Biaxial strain in the (100) plane as a control on the mean nearest-neighbour distance of GeO2 (rutile)

Our target is a mean nearest-neighbour distance of 1.9035 Å for GeO2 (rutile), within 0.0010 Å. We vary the biaxial strain in the (100) plane and calculate each setting with LDA in SIESTA. Here the calculation accepts only a few settings, namely 0, +1.5, +3 and +4.5 %.

A first calculation at 0 % gives 1.8885 Å. The value so far is too low. Since stretching a crystal usually moves its atoms apart, we move to +3 %, which gives 1.9086 Å. We now know the target falls between 0 % and +3 %. At +1.5 % we obtain 1.9041 Å. This result meets the target within the tolerance, and the search ends.